Here is how I searched 11 crystals that contain germanium for a minimum direct gap of 2.089 eV, to within 0.100 eV. Each candidate was calculated separately with LDA in GPAW. I should mention that the geometries were relaxed beforehand with PBEsol. The table below gives the mean atomic mass of each candidate, known before the search.

| candidate | mean atomic mass (u) |
|---|---|
| BaGeO3 (R-3m) | 52 |
| GePbO2 (Cmc2_1) | 78 |
| Hf2GeN4 (Pm) | 69 |
| Ge3N4 (Fd-3m) | 39 |
| Sc2SiGeO7 (Cm) | 28 |
| SiGeN2O (Cc) | 29 |
| Cd4SiGeO8 (P3m1) | 48 |
| SiGeO4 (F-43m) | 27 |
| Si5GeN8 (Pm) | 23 |
| Ru4Si3Ge (R3) | 70 |
| Zr2SiGeO8 (P3) | 34 |

Earlier results for crystals that contain germanium show that those with a higher mean atomic mass mostly have a smaller minimum direct gap, so I used that to guide my choice. The first crystal I calculated was Cd4SiGeO8, which gave 0.976 eV. As the last result was too low, the search moved to a lower mean atomic mass and took Zr2SiGeO8 (34 u), giving 4.570 eV. The last two points, on a straight line, suggest a mean atomic mass of about 44 u. Among those left, Ge3N4 is nearest with 39 u. It came out at 2.078 eV. So this one fits, and I did not need to look further.